The question here concerns Cd4TeSeS2 (Amm2): what biaxial strain in the (100) plane brings its band gap to 1.219 eV, give or take 0.020 eV? Calculations with HSE06@PBE, carried out in GPAW, provide the answer. Before these calculations, the crystal structures had been relaxed with a different method, namely r2SCAN. A run is possible at each of -1.6, -0.8, 0, +0.8 and +1.6 %, and these are the only settings we can use.

The search opens with a run at +0.8 %, and the result is 0.972 eV. So far the value is below the target. To learn which way to go, we make a second run at +1.6 %, and it returns 0.879 eV.

A linear estimate from the last two runs places the target at roughly -1.32 %, so the next run is at the nearest available setting, -1.6 %. It gives 1.215 eV. That is within the tolerance around the target of 1.219 eV, which brings the search to an end.